The task is to find which of 12 crystals of space group P3m1 has a maximum zone-centre phonon frequency without LO shift of 591 cm⁻¹, to within 20 cm⁻¹. Calculations with PBEsol in the unnamed plane-wave code give the maximum zone-centre phonon frequency without LO shift of one candidate at a time.

Earlier calculations supply the mean nearest-neighbour distance for all candidates, and the table below lists them.

\begin{tabular}{lr}
\hline
candidate & mean nearest-neighbour distance (Å) \\
\hline
Al5GaAs3N3 & 2.0659 \\
Hg4Se3S & 2.6126 \\
Al6CoNiCu2 & 2.4159 \\
SnPb7 & 2.9504 \\
Cd2HgTe3 & 2.8115 \\
WMoC & 2.1049 \\
Ge3Sn & 2.5192 \\
MgCu3O4 & 1.9292 \\
AlCuIr & 2.5387 \\
Ga4SbAs2P & 2.4435 \\
ZnCd5Te6 & 2.7632 \\
LiCuBrF & 2.0653 \\
\hline
\end{tabular}

Earlier results indicate that, within crystals of space group P3m1, the maximum zone-centre phonon frequency without LO shift is mostly lower where the mean nearest-neighbour distance is larger. This trend guides the selection. A calculation for ZnCd5Te6, the first candidate, yields 183 cm⁻¹. That is too low, so the next candidate has a smaller mean nearest-neighbour distance: LiCuBrF, at 2.0653 Å. It gives 515 cm⁻¹. Since the value is too low, the search moves to MgCu3O4, whose mean nearest-neighbour distance is smaller at 1.9292 Å. Its result is 581 cm⁻¹. This crystal is the one the search looks for, so the search ends.